Let's find which pressure brings the lattice parameter c of ZrSiC2 (R3m) to 16.54 Å, within 0.02 Å. The calculations use PET-MAD-S 1.6+D3(BJ) in UPET 0.3.1. Runs exist for 0, 5, 10 and 20 GPa. Those are the only settings we can pick from.

So first we try 20 GPa. That gives 16.34 Å. The current value is too low. It is known that pressure usually shortens the lattice parameters. Following that, the next setting is 5 GPa, with a result of 16.64 Å.

If we draw a straight line through the last two runs, it reaches the target at about 10.0 GPa. The nearest setting we can use is 10 GPa, and that gives 16.53 Å. Since this is within the tolerance of the target value, there is no need for another run.